## Finding the share of Cl replaced by I at which KCl (rock salt) reaches a given transverse speed of sound

Exercise: at which share of Cl replaced by I does the transverse speed of sound of KCl (rock salt) reach 1.91 km/s, within 0.04 km/s? We answer this with PET-OMAD-S calculations in UPET. Consider only 0, 25, 50, 75 and 100 %, since runs at any other setting are not possible here.

The run at 50 % returns 1.66 km/s.
The first value lies below the target. A second run at 0 % is needed to find the direction, and it yields 2.19 km/s.
A straight line through the last two runs reaches the target at about 26 %. The nearest available setting is 25 %, which gives 1.89 km/s.
Since this agrees with the target 1.91 km/s within the tolerance, the search stops here.